At which strain along [110] under uniaxial stress does the minimum direct gap of BaTiO3 (P4mm) reach 3.64 eV, within 0.01 eV? This question is answered by calculations with HSEsol in VASP 6.6.1. The geometries entering these calculations come from an earlier relaxation with PBEsol. Only the settings -2.4, -1.2, 0, +1.2 and +2.4 % can be used in the calculations.

At 0 %, the calculation yields 3.62 eV. The result falls short of the target. With only one run, the direction is not yet known, so +2.4 % is tried next, giving 3.38 eV. The value has moved the wrong way. Going to the other side, the run at −1.2 % gives 3.64 eV. This result lies within the tolerance of the target, and the search ends here.

The runs described in this section are listed below in chronological order.

```
strain (%)  minimum direct gap (eV)
0                              3.62
2.4                            3.38
−1.2                           3.64
```